Identification among crystals of space group C2/m of a crystal with a given minimum direct gap

Which of 14 crystals of space group C2/m has a minimum direct gap of 0.775 eV, to within 0.100 eV? Candidates are calculated one after another with r2SCAN in VASP.

For each candidate, the formation energy is available from earlier work and appears in the table below.

```
candidate   formation energy (eV/atom)
Tl6Br5Cl                       −1.0770
Y4SiO8                         −3.5201
LaScO3                         −3.7807
Na2LiRh3O6                     −1.4075
Sr2TaInO6                      −3.0025
Ta2O5                          −2.9581
AlGa2Ag3O6                     −1.7080
Y3Al4N7                        −1.5063
MgZnSiO4                       −2.6059
SrCaCd4As4                     −0.7601
Sr2SO5                         −2.5249
Mg2Bi2O7                       −1.5287
Si3Sn                           0.0983
LaInAu2O4                      −1.7510
```

Among crystals of space group C2/m, earlier results indicate that a higher formation energy mostly goes with a smaller minimum direct gap. The choice of candidates follows this trend.

The first candidate is Sr2TaInO6, whose minimum direct gap comes out as 4.622 eV. Too high, so Si3Sn is tried next, with a higher formation energy of 0.0983 eV/atom. Its result is 0.754 eV. With this result inside the tolerance, the crystal sought has been found after two runs.